## On the pressure required for a chosen density in ReMoS4 (R3m)

Using VASP 6.6.1 at the PBE+D3(BJ) level, we search for the pressure at which ReMoS4 (R3m) attains a density of 6.86 g/cm³, to within 0.02 g/cm³. The search is restricted to the discrete settings 0, 1.5, 3 and 4.5 GPa.

The search begins at 4.5 GPa, where the value is 7.13 g/cm³.

The result to date is too high. It is established that pressure raises the density, so the search continues with 1.5 GPa, for which a value of 6.85 g/cm³ is obtained.

Agreement with 6.86 g/cm³ is thus achieved within the tolerance, concluding the search after two runs.

The interpolated setting for exactly 6.86 g/cm³ is approximately 1.61 GPa.